# Determination of the share of Se replaced by S yielding a specified volume per atom for AlGaIn2Se6 (R3)

Calculations with PBE in the unnamed plane-wave code were used to find the share of Se replaced by S at which AlGaIn2Se6 (R3) attains a volume per atom of 24.074 Å³, within 0.200 Å³. Runs are restricted to the settings 0, 33.3, 50, 83.3 and 100 %.

The calculation at 33.3 %, the first of the series, gave 22.898 Å³. As the value was too low and the direction of change was not yet known, a second run was made at 50 %. It gave 22.322 Å³. Reversing the direction, a run was made at 0 %, which yielded 24.111 Å³. The target of 24.074 Å³ was thus met within the tolerance, and no further runs were made.